### Finding the biaxial strain in the (0001) plane that gives In2CuSnO6 (P-6m2) a chosen density

At which biaxial strain in the (0001) plane does the density of In2CuSnO6 (P-6m2) reach 6.413 g/cm³? We allow a tolerance of 0.009 g/cm³ and find the answer with MACE-MPA-0 calculations in MACE. Only the following settings are open to us for calculations: -1.6, -0.8, 0, +0.8 and +1.6 %. Any answer must come from one of these.

We begin at -1.6 %. This first run gives 6.602 g/cm³. At this point the result is too high. Here a basic fact helps us: stretching a crystal usually lowers its density. Following it, we choose -0.8 % for the next run and obtain 6.559 g/cm³. A linear estimate from the last two runs puts the target at about +1.92 %. The nearest setting we can use is +1.6 %, which gives 6.414 g/cm³. This is close enough to the target of 6.413 g/cm³, so the search ends after three runs.